Which biaxial strain in its plane brings the electron affinity of Sb2Te3 (single layer) to 4.18 eV, within 0.03 eV? Calculations with PBE, carried out in GPAW 26.7.0, settle this. Runs are possible at -2, -1, 0, +1 and +2 % and at no other setting.

We begin at 0 %. The result is 4.34 eV.

With the value above the target, a probe at -1 % follows. It returns 4.18 eV. This meets the target of 4.18 eV within the tolerance. The search stops after two runs.